Crystals that contain lead: finding a crystal by its maximum zone-centre phonon frequency without LO shift

The question: which of 13 crystals that contain lead has a maximum zone-centre phonon frequency without LO shift of 155 cm⁻¹, within 20 cm⁻¹? The maximum zone-centre phonon frequency without LO shift is calculated with SevenNet-0 in SevenNet 0.13.0, for one candidate at a time.

Below is the mean nearest-neighbour distance for each candidate. These values come from earlier calculations.

```
candidate    structure  mean nearest-neighbour distance (Å)
Zn5PbTe6          P3m1                                 2.72
LaTaPb2O6         Amm2                                 2.09
Sr2SnPbO6         P4mm                                 2.21
Ba6SnPbO2        Fm-3m                                 3.00
MgZr2PbO6          R3m                                 2.07
Pb2SeS           P-4m2                                 2.88
Ba2Sn3PbO9      P4/mmm                                 2.25
Pb6TeSe5          P3m1                                 3.02
SiPbC2             R3m                                 2.01
NiPdPb          P4/nmm                                 2.71
Sr2ZrPbO6         C2/m                                 2.20
Sr2HfPbO6         Amm2                                 2.19
Li4AuPd3Pb4       C222                                 2.81
```

Earlier results for crystals that contain lead show a pattern. Those with a larger mean nearest-neighbour distance mostly have a lower maximum zone-centre phonon frequency without LO shift. This guides our choice. The first candidate is Sr2ZrPbO6. Its maximum zone-centre phonon frequency without LO shift comes out at 681 cm⁻¹. Too high. The next candidate should have a larger mean nearest-neighbour distance. We take Pb2SeS (2.88 Å), which gives 175 cm⁻¹. This crystal meets the target of 155 cm⁻¹. The search is complete.